### Dependence of the volume per atom of Al5CuAg4 (P-6m2) on strain along [0001] under uniaxial stress

This section determines the strain along [0001] under uniaxial stress for which the volume per atom of Al5CuAg4 (P-6m2) is 15.83 Å³ within 0.01 Å³. All runs use PET-MAD-S 1.6 in UPET. Runs are available at -2.25, -1.5, -0.75 and 0 % and at no intermediate or further settings.

At 0 %, the first calculation gives 15.93 Å³. Because stretching a crystal usually gives it more volume, a value that is too high indicates which side to search. The next setting was −0.75 %, and the result was 15.90 Å³. A linear estimate based on the last two runs gives −2.50 %. This is rounded to the nearest available setting, −2.25 %, which gives 15.83 Å³. This meets the target within the tolerance. The search stops here, with three runs made in total.

The runs described above are listed in the following table in order of execution.

| strain (%) | volume per atom (Å³) |
|---|---|
| 0 | 15.93 |
| −0.75 | 15.90 |
| −2.25 | 15.83 |